This search looks for the biaxial strain in the (0001) plane that gives SiSn6O8 (P6_3mc) a minimum direct gap of 1.528 eV, with a tolerance of 0.020 eV. All runs use PBEsol in VASP. Runs are available only at -2.4, -1.6, -0.8 and 0 %.

Starting at 0 % gives a value of 1.634 eV. With the extreme setting, the first result was too high. The search therefore continued on the one remaining side with -1.6 %, which gave 1.394 eV. A linear estimate from the last two results puts the target near -0.71 %. The closest setting is -0.8 %, which gives 1.514 eV. The value is close enough to the target, so no further run is needed. The search took three runs.